Here we search among 10 crystals with the rock-salt structure for an entropy at 298 K of 45.91 J/(K·mol of atoms). A result within 2.00 J/(K·mol of atoms) counts as a match. We calculate the candidates one after another with PBEsol in Quantum ESPRESSO.

For each candidate, the volume per atom is already known from earlier calculations. The table that follows lists them.

| candidate | volume per atom (Å³) |
|---|---|
| NaBr | 26.071 |
| LiI | 25.699 |
| LiBr | 19.803 |
| CsBr | 46.427 |
| VC | 8.715 |
| YN | 14.310 |
| RbBr | 40.046 |
| LaS | 24.466 |
| TiC | 9.893 |
| KBr | 35.096 |

When we choose among the candidates, a pattern from earlier results helps. In crystals with the rock-salt structure, those with a larger volume per atom mostly also have a higher entropy at 298 K. We start with LiI, whose entropy at 298 K comes out as 41.62 J/(K·mol of atoms). Since the value is too low, a crystal with a larger volume per atom is chosen next. This is NaBr, with 26.071 Å³, and it gives 43.17 J/(K·mol of atoms). Too low, so next comes RbBr with a larger volume per atom of 40.046 Å³, giving 54.14 J/(K·mol of atoms). Since the value exceeds the target, the next candidate should have a smaller volume per atom. The calculation for KBr, whose volume per atom is 35.096 Å³, gives 48.13 J/(K·mol of atoms). The search has now run its course without finding the crystal it was looking for. Based on the results and the rule we followed, the volume per atom of that crystal should lie between 26.071 Å³ and 35.096 Å³. The remaining candidates all lie outside this range. For reference, the closest result was that of KBr, at 48.13 J/(K·mol of atoms).